On finding a specified surface energy among films with (11-20) faces

The target is a surface energy of 2.11 J/m², with a tolerance of 0.10 J/m², and the candidates are 10 films with (11-20) faces. Their surface energy is calculated individually with PBEsol in GPAW. For each candidate, the table below gives the mean nearest-neighbour distance obtained in previous calculations.

| candidate | crystal structure | film | mean nearest-neighbour distance (Å) |
|---|---|---|---|
| HgCdTe2(11-20) | P3m1 | 4.6 Å | 2.726 |
| CaAl2Si2(11-20) | P-3m1 | 8.3 Å | 2.569 |
| InAlN2(11-20) | P3m1 | 6.6 Å | 1.907 |
| NbN(11-20) | WC type | 8.8 Å | 2.138 |
| MgZnHgS3(11-20) | P3m1 | 6.0 Å | 2.354 |
| SrZrBi2(11-20) | R-3m | 8.6 Å | 2.986 |
| ZnHgS2(11-20) | R3m | 4.0 Å | 2.305 |
| Ga2InSbAs2(11-20) | P3m1 | 8.4 Å | 2.515 |
| TaWN2(11-20) | P-6m2 | 4.3 Å | 2.090 |
| TiSiC2(11-20) | P3m1 | 8.1 Å | 1.880 |

For films with (11-20) faces, previous calculations indicate that the surface energy is mostly lower where the mean nearest-neighbour distance is larger. The candidates are selected on this basis. InAlN2(11-20) is calculated first and gives 1.54 J/m². Being below the target, the result points to a crystal with a smaller mean nearest-neighbour distance. For TiSiC2(11-20), with 1.880 Å, the calculation gives 2.08 J/m². Since this crystal matches the target of 2.11 J/m², the search concludes with it.